**Band gap of WSeS (Cm) as a function of strain along [010] under uniaxial stress**

At which strain along [010] under uniaxial stress does the band gap of WSeS (Cm) reach 0.83 eV, within 0.01 eV? vdW-DF-cx calculations in SIESTA 5.4.2 are used to find out. Runs are available only at -1.5, 0, +1.5 and +3 %.

We begin at 0 % and obtain 0.90 eV. Above target. A second point at +3 % is needed to see the direction and gives 0.84 eV. The search is complete after two runs, since this value is within the tolerance.